# Finding a target mean nearest-neighbour distance among crystals that contain nitrogen

We search among 11 crystals that contain nitrogen for one whose mean nearest-neighbour distance equals 2.18 Å to within 0.02 Å. Each candidate is calculated in turn, using HSE06 in the unnamed code. For each candidate, the mean atomic mass is known in advance, as shown in the following table.

<table>
<tr><th>candidate</th><th>structure</th><th>mean atomic mass (u)</th></tr>
<tr><td>Mn2FeC6N6</td><td>P-31m</td><td>21</td></tr>
<tr><td>ZrTiMoN3</td><td>Imm2</td><td>46</td></tr>
<tr><td>V6CN2</td><td>P-31m</td><td>38</td></tr>
<tr><td>ZrCdN2</td><td>P3m1</td><td>58</td></tr>
<tr><td>ZrZnN2</td><td>P3m1</td><td>46</td></tr>
<tr><td>TaMo2N3</td><td>R32</td><td>69</td></tr>
<tr><td>HfTi2AlN</td><td>Cmcm</td><td>63</td></tr>
<tr><td>Mg2Sc6N</td><td>Fm-3m</td><td>37</td></tr>
<tr><td>Nb5C2N3</td><td>P-6m2</td><td>53</td></tr>
<tr><td>ScInN2</td><td>P-4m2</td><td>47</td></tr>
<tr><td>AlIn3Sb3N</td><td>P3m1</td><td>94</td></tr>
</table>

Since earlier results for crystals that contain nitrogen show that a higher mean atomic mass mostly goes with a larger mean nearest-neighbour distance, the mean atomic mass of each candidate serves as a guide in choosing which one to try.

The first candidate is AlIn3Sb3N, and its mean nearest-neighbour distance comes out as 2.53 Å.

That result is too high, so a crystal with a lower mean atomic mass comes next: TaMo2N3, whose mean atomic mass is 69 u. It gives 2.18 Å.

Because this result meets the target of 2.18 Å within the tolerance, this crystal is the one the search was after.